In this example we search 11 crystals that contain selenium for one with a formation energy of -0.55 eV/atom, within 0.02 eV/atom. Each candidate's formation energy is calculated in turn with PET-OMat-S+D3(BJ) in UPET 0.3.1.

The table below lists the volume per atom of each candidate, taken from earlier calculations.

```
candidate	volume per atom (Å³)
Bi4Se3SCl4 (Pm)	27.11
Sb6Te4Se3S2 (Cm)	28.19
PtSnSe2S2 (C2/m)	22.27
SrMgSe2 (R-3m)	24.69
W4TeSe7 (Cm)	20.62
MgZn3Pb2Se6 (P31m)	27.79
BiAsTe2Se (R3m)	28.58
Bi4Se5S (Pm)	27.92
Mg2Cd2HgSe5 (C2)	27.65
Ga7InTe3Se5 (P3m1)	27.03
Bi6Te3SeS5 (Cm)	28.35
```

Among crystals that contain selenium, a larger volume per atom has mostly gone with a higher formation energy in earlier results, and this helps us decide what to try next. First, Mg2Cd2HgSe5: the calculation gives -0.73 eV/atom. The result is below the target, so the next candidate should have a larger volume per atom. We choose BiAsTe2Se, with 28.58 Å³, and get -0.16 eV/atom. Fitting a straight line to the last two results, we expect the target near a volume per atom of 27.94 Å³. We try Bi4Se5S, the nearest remaining candidate at 27.92 Å³, and get -0.40 eV/atom. If we draw a straight line through the last two results, the target falls at a volume per atom of roughly 27.51 Å³. The closest remaining candidate is MgZn3Pb2Se6 (27.79 Å³), which gives -0.56 eV/atom. This is close enough, so this crystal is our answer after four runs.